Which of 12 crystals that contain caesium has a band gap of 0.82 eV, within 0.20 eV? We calculate the band gap for one candidate at a time with SCAN in VASP. The structures used here come from a prior relaxation with r2SCAN. The mean atomic mass is already known for each candidate and is listed below.

\begin{tabular}{lr}
\hline
candidate & mean atomic mass (u) \\
\hline
Cs4Sn3S3 (Fmm2) & 98.40 \\
Cs2SeBr6 (Fm-3m) & 91.58 \\
Cs2CoF6 (Fm-3m) & 48.75 \\
Cs2AuBiI6 (P4/mmm) & 143.32 \\
CsReO4 (I4\_1/amd) & 63.85 \\
Cs2Te3 (Cmc2\_1) & 129.72 \\
CsPbI3 (cubic perovskite) & 144.16 \\
CsAsO2 (Pbcm) & 59.96 \\
Cs2PdF6 (Fm-3m) & 54.03 \\
CsGaS2 (C2/c) & 66.69 \\
Cs2LiLaBr6 (Fm-3m) & 89.11 \\
Cs2MnTe2 (Ibam) & 115.19 \\
\hline
\end{tabular}

Earlier work on crystals that contain caesium suggests a helpful rule for them: where the mean atomic mass is higher, the band gap is mostly smaller. This guides the choice.

The first candidate is Cs2SeBr6, with a band gap of 2.09 eV. The last result is too high, which points to a crystal with a higher mean atomic mass. For Cs2MnTe2, with 115.19 u, we get 1.84 eV. Too high, so a higher mean atomic mass is called for. The next choice is Cs2Te3, at 129.72 u, and it yields 0.73 eV. This is the crystal we were looking for, so the search stops here.